The aim here is to find the pressure at which SiO2 (rutile) has a lattice thermal conductivity at 300 K of 87.6 W/(m K), within 1.0 W/(m K), using PET-MAD-S 1.6 calculations in UPET 0.3.1. The workflow supports runs at the following settings only: 0, 2.5, 5 and 7.5 GPa.

Starting at 2.5 GPa gives a value of 80.7 W/(m K). The value is below the target. With only one point, the direction is not yet known, so the next run is at 7.5 GPa, giving 93.8 W/(m K). A linear estimate from the last two results puts the target at roughly 5.1 GPa, so the next run is at 5 GPa. It gives 87.2 W/(m K). As this falls within the tolerance, the search is complete after three runs.